The task was to determine the share of N replaced by P that brings the volume per atom of ZnCN2 (I-42d) to 20.2 Å³ within 0.4 Å³. I used PET-OMAD-S in UPET for this. As it stands, we can compute results at 0, 12.5, 50 and 75 % and at no other settings.

A first run at 50 % gave a value of 17.7 Å³.

Since the value was too low and the direction was not yet known, I made a second run at 0 %, obtaining 13.0 Å³.

A linear estimate based on the last two runs gives about 77 %, so I took the nearest available setting, 75 %. It gave 20.0 Å³.

With this result the target is met within the tolerance, after three runs.